The task: find the pressure at which BeSe (zinc blende) has a minimum direct gap of 4.875 eV, to within 0.010 eV. Each run is an LDA calculation in FLEUR. Before these calculations, the structures had been relaxed with a different method, PBEsol. Only the settings 0, 5, 10 and 20 GPa are available for runs.

The search begins at 0 GPa, which gives 4.227 eV.

The first result, taken at an end of the range, was too low. That leaves settings on one side only, so we go on with 10 GPa, which yields 4.840 eV.

Right direction, but not far enough. The next run, at 20 GPa, gives 4.876 eV.

The result is within the tolerance, so no more runs are needed. The search took three runs.

An interpolation between the runs puts exactly 4.875 eV at about 19.72 GPa.